The question here is which of 10 crystals of three elements has a band gap of 3.9 eV, within 0.2 eV, with the band gap calculated for one candidate at a time at the rev-vdW-DF2 level in CP2K. The geometries entering these calculations stem from an earlier relaxation with r2SCAN. For all candidates the mean atomic mass is available in advance, as the following table shows.

| candidate | structure | mean atomic mass (u) |
|---|---|---|
| TaNbO4 | Pmmm | 56 |
| Ti2Nb3Mo3 | Pmm2 | 83 |
| AlGaS3 | C2/m | 39 |
| Si3GeO8 | P2/m | 24 |
| NaTaN2 | R-3m | 58 |
| GeSnTe4 | Cmc2_1 | 117 |
| Na2MoO4 | spinel | 29 |
| Al5BN6 | P3m1 | 19 |
| Cd3Te2Se | P3m1 | 112 |
| Sc3AlN4 | P2/m | 27 |

Since earlier results for crystals of three elements show that those with a higher mean atomic mass mostly have a smaller band gap, the mean atomic mass of each candidate offered a guide to where its band gap would lie.

1. Calculated first, Sc3AlN4 has a band gap of 0.3 eV.
2. Too low a result leads next to Al5BN6, whose mean atomic mass of 19 u is lower, and the calculation gives 4.2 eV.
3. A straight line through the last two results puts the target at a mean atomic mass of about 20 u. Of the remaining candidates, Si3GeO8 comes nearest with 24 u, and it gives 3.9 eV.

The crystal thus satisfies the requirement, and the search concluded after three runs.